The mean nearest-neighbour distance of SrF2 (fluorite) is to be brought to 2.373 Å, within 0.008 Å, by choosing the pressure. PBE calculations in GPAW 26.7.0 are used. Runs can be made at 0, 5, 10, 15 and 20 GPa only.

The first run is made at 0 GPa. The result is 2.538 Å. The last result was too high. In general, pressure usually brings the atoms closer together. This led to 10 GPa as the next setting, with a result of 2.441 Å. By a linear estimate, the target lies at about 17.0 GPa. The run is made at 15 GPa, the nearest possible setting. It yields 2.407 Å. The last two runs define a straight line. It meets the target at about 20.0 GPa. The next run is at 20 GPa, the nearest setting. The result is 2.378 Å. This is within the tolerance, and the search ended.